## Worked exercise: finding the biaxial strain in the (0001) plane that gives AlGa2In2P5 (R3m) a chosen volume per atom

Our target is a volume per atom of 21.246 Å³ for AlGa2In2P5 (R3m), with a tolerance of 0.060 Å³. The quantity to vary is the biaxial strain in the (0001) plane. Calculations are done with r2SCAN in VASP 6.6.1. Only the settings -3.6, -2.4, -1.2 and 0 % are available for the calculations.

Start with a run at 0 %. This gives 22.433 Å³. The value so far is too high. We know that stretching a crystal usually gives it more volume. This tells us which side to search. The next setting is −2.4 %, and it gives 21.628 Å³.

A straight line through the last two runs reaches the target at about −3.5 %. The nearest available setting is −3.6 %. It gives 21.234 Å³. This lies within the tolerance, so we are done.